We look for the strain along [1-100] under uniaxial stress that brings the density of BN (wurtzite) to 3.620 g/cm³, to within 0.007 g/cm³, calculating with LDA in SIESTA 5.4.2. Only the settings -2.4, -1.2, 0, +1.2 and +2.4 % were available for the calculations.

Starting with +2.4 %, we get 3.485 g/cm³. The value so far is too low. Since stretching a crystal usually lowers its density, the next setting should lie on the side that corrects this, so we try 0 %, which gives 3.553 g/cm³.

A linear estimate from the last two runs puts the target near -2.4 %, so we run at -2.4 %, the closest setting available, and get 3.623 g/cm³. The result is within the tolerance, so the search is complete after three runs in total.